At which biaxial strain in the (0001) plane does the maximum zone-centre phonon frequency without LO shift of CuCl (wurtzite) come to 283 cm⁻¹, within 2 cm⁻¹? We determine this with LDA in SIESTA. Only the settings -3, -1.5, 0, +1.5 and +3 % are open to calculation.

Our first run uses -1.5 % and returns 298 cm⁻¹. To find the direction from a value that is too high, we add a run at 0 %, which yields 291 cm⁻¹. A straight line through the last two runs reaches the target at about +1.7 %. The nearest available setting is +1.5 %, and it gives 282 cm⁻¹. This is close enough to the target of 283 cm⁻¹, which ends the search after three runs.